Using PET-OMat-S in UPET, we search for the pressure at which NaNO3 (R-3c) has a density of 2.52 g/cm³, to within 0.02 g/cm³. Calculations are available only at 0, 2, 4, 6 and 8 GPa.

Starting at 0 GPa, we obtain 2.16 g/cm³. The value so far is too low. Since pressure raises the density, the next run used 4 GPa, which gave 2.43 g/cm³.

Drawing a straight line through the last two results gives about 5.3 GPa for the target. At 6 GPa, the nearest setting available, the result is 2.53 g/cm³. The target of 2.52 g/cm³ is thus met within the tolerance, and the search stops here.